### A target mean nearest-neighbour distance among crystals that contain tungsten

The question is which of 11 crystals that contain tungsten has a mean nearest-neighbour distance of 2.0977 Å, within 0.0200 Å. The mean nearest-neighbour distance is calculated with PET-MAD-S 1.6 in UPET 0.3.1, one candidate at a time.

The table below gives the known mean atomic mass of every candidate.

| candidate | structure | mean atomic mass (u) |
|---|---|---|
| ZrWSe4 | Pc | 98.5 |
| CrW2MoO12 | Imm2 | 44.2 |
| TiWC | P3m1 | 81.2 |
| K2TlWF6 | Fm-3m | 58.0 |
| TaNbW6Si6Ge2 | Fmm2 | 105.7 |
| Ta2W3MoN6 | Amm2 | 91.1 |
| WAs | I4_1md | 129.4 |
| NaWO3 | cubic perovskite | 51.0 |
| PdWSi | Fmm2 | 106.1 |
| TaAl6W | P-6m2 | 65.8 |
| CaWS4 | I4_1/a | 58.7 |

For crystals that contain tungsten, earlier data link mean atomic mass and mean nearest-neighbour distance. A higher mean atomic mass mostly comes with a larger mean nearest-neighbour distance. The search follows this link.

The search starts with K2TlWF6. The result is 2.3297 Å. The value exceeds the target. The search moves to a lower mean atomic mass. CrW2MoO12 has 44.2 u and gives 1.7587 Å. By a straight line through the last two results, the target lies near a mean atomic mass of 52.4 u. The next candidate is NaWO3, with 51.0 u. It gives 2.1010 Å. The search is complete after three runs. This crystal meets the target.